This search covers 12 crystals of space group Fm-3m. The target is a Debye temperature of 456.1 K, within 20.0 K, calculated with PBEsol in the unnamed plane-wave code for one candidate at a time. Values of volume per atom from prior calculations are available for all candidates:

```json
[
  {"candidate": "Sr2TiRuO6", "volume per atom (Å³)": 11.82},
  {"candidate": "InPd7", "volume per atom (Å³)": 15.05},
  {"candidate": "Nb3W", "volume per atom (Å³)": 16.93},
  {"candidate": "Rb2SeBr6", "volume per atom (Å³)": 31.85},
  {"candidate": "K2SeBr6", "volume per atom (Å³)": 30.82},
  {"candidate": "Cs2ZrI6", "volume per atom (Å³)": 42.59},
  {"candidate": "Ca6SnBiN2", "volume per atom (Å³)": 22.67},
  {"candidate": "Zn2Ni6C", "volume per atom (Å³)": 10.39},
  {"candidate": "Cs2SeBr6", "volume per atom (Å³)": 33.80},
  {"candidate": "Cs2ZrBr6", "volume per atom (Å³)": 34.95},
  {"candidate": "MgMnF6", "volume per atom (Å³)": 13.55},
  {"candidate": "Y6Al2C", "volume per atom (Å³)": 24.50}
]
```

Earlier results for crystals of space group Fm-3m show that those with a larger volume per atom mostly have a lower Debye temperature. This guides the choice of candidates.

1. For the first candidate, Rb2SeBr6, the Debye temperature is found to be 136.6 K.
2. Since the result is too low, Sr2TiRuO6 is chosen next for its smaller volume per atom of 11.82 Å³. The result is 602.3 K.
3. Drawing a straight line through the two latest results gives a volume per atom of about 18.11 Å³. Nb3W, with 16.93 Å³, is closest among those left and yields 264.4 K.
4. The last two results, joined by a straight line, point to a volume per atom near 14.03 Å³. The closest remaining candidate, MgMnF6 (13.55 Å³), gives 513.9 K.
5. By a linear estimate from the last two results, the target corresponds to a volume per atom of about 14.33 Å³. The nearest remaining candidate is InPd7, at 15.05 Å³. It gives 292.4 K.

The search ends here without a match. On the results so far and the rule guiding the search, the sought crystal should have a volume per atom between 13.55 Å³ and 15.05 Å³, but none of the untried candidates falls in that range. The nearest result was that of MgMnF6, at 513.9 K.